# Finding a crystal with a given transverse speed of sound among crystals of four elements

Target: a transverse speed of sound of 5.052 km/s, within 0.100 km/s, from a pool of 16 crystals of four elements. Each run covers one candidate, using PBEsol in VASP 6.6.1. Known values of the volume per atom, taken from earlier calculations, are given for all candidates in the table.

| candidate | structure | volume per atom (Å³) |
|---|---|---|
| K2PtI3Br | Amm2 | 38.8 |
| TiSiN2O | Cc | 14.1 |
| Cd2HgTe2Se | I-4m2 | 32.3 |
| Sr2CdSe2F2 | P-4m2 | 21.8 |
| ZrTi2SiO8 | Cmmm | 10.3 |
| ZnGeSn2O6 | R3 | 12.0 |
| K3NaTe2O6 | P-3 | 18.1 |
| ZrHfTeO3 | Pmm2 | 17.8 |
| LaYSi2O7 | C2 | 13.6 |
| Cd3HgTe3S | R3m | 31.7 |
| Si4GePbN8 | F-43m | 9.6 |
| AlIn3Sb2As2 | C2 | 29.8 |
| Sr2ZrTiO6 | Fm-3m | 12.9 |
| LiIn3P2Te2 | P-4m2 | 28.5 |
| BaGe2PbO6 | Fm-3m | 11.6 |
| Al2Ga2InAs5 | Imm2 | 23.8 |

Earlier results for crystals of four elements show that those with a larger volume per atom mostly have a lower transverse speed of sound. This guides the choice of candidates.

We start with Sr2ZrTiO6, which gives 4.359 km/s.

With the result too low, we turn to Si4GePbN8, which has a smaller volume per atom (9.6 Å³). Result: 5.052 km/s.

This crystal is the one sought, so the search ends after two runs.